**Which number of layers gives AlCl3 (C2/m) the wanted minimum direct gap**

This exercise finds the number of layers giving AlCl3 (C2/m) a minimum direct gap of 6.849 eV, within 0.020 eV. All runs are HSE06@PBE calculations in GPAW 26.7.0. The crystal structures were relaxed with r2SCAN+D3(BJ) before these calculations. Only the settings 1, 2, 3 and 4 layers are available for runs.

A first run at 2 layers returns 6.926 eV. Since the value is too high and the direction is unknown, we try 1 layer. This gives 7.110 eV. The result moved away from the target, so we switch to 3 layers on the other side and get 6.845 eV. The result lies within the tolerance, and the target of 6.849 eV is met after three runs.